We want to find the thickness of a hydrogen-capped film with (10-11) faces at which Si (P6_3/mmc) has a band gap of 2.8 eV, give or take 0.1 eV. To do so, we run calculations with GLLB-SC in GPAW 26.7.0. The crystal structures used here had been relaxed beforehand with a different method, HSE06. It helps to keep in mind that the calculations cover just 4.4, 7.3, 10.3 and 13.2 Å, and nothing beyond these settings.

The first run, at 7.3 Å, gives 1.8 eV.

The value is below the target, but from one run we cannot yet tell which way the setting should change. A second run at 13.2 Å gives 1.3 eV.

Moving in that direction did not help, so we try 4.4 Å on the opposite side and obtain 2.8 eV.

With this, the target of 2.8 eV is met within the tolerance, and no further runs are needed.